The question: at which pressure does the lattice parameter a of CdCu2SiSe2S2 (Fmm2) reach 7.8888 Å, within 0.0040 Å? Calculations with mBEEF in VASP 6.6.1 answer it. Runs are available only at 0, 0.5, 1 and 2 GPa.

At 2 GPa, the first run yields 7.8540 Å. At this point the value is too low. A known fact helps here: pressure usually shortens the lattice parameters. It points the search toward 1 GPa. The value for 1 GPa is 7.8878 Å. The target was 7.8888 Å. This result lies within the tolerance, so we stop after two runs.